**Finding the pressure that gives AlGaBN3 (P3m1) a wanted change in volume per atom**

I ask at which pressure the change in volume per atom of AlGaBN3 (P3m1) reaches -2.01 %, within 0.10 %, and answer it with PBE calculations in VASP 6.6.1. I can only run calculations at the following settings: 1.5, 3, 4.5 and 6 GPa.

At 1.5 GPa the result is -0.70 %.

The first run used a setting at one end of the available range, and its result was too high. Only the settings on one side of it are left, so I run 4.5 GPa next. It gives -2.03 %.

This is within the tolerance, so I stop here.